# Finding the biaxial strain in the (001) plane that gives SrTi2PbO6 (I-42m) a chosen volume per atom

At which biaxial strain in the (001) plane does the volume per atom of SrTi2PbO6 (I-42m) reach 11.79 Å³, within 0.01 Å³? Calculations with PBEsol in VASP 6.6.1 answer this. Calculations are available only at the following settings: -1, -0.5, 0, +0.5 and +1 %.

We start at +0.5 % and obtain 12.01 Å³. The value so far is too high. Since stretching a crystal usually gives it more volume, the next setting should lie on the side this indicates, so we try -0.5 %. It gives 11.86 Å³. A linear estimate from the last two runs puts the target at about -0.97 %. The nearest setting we can use is -1 %, and it gives 11.79 Å³. The result lies within the tolerance, so no further runs are needed.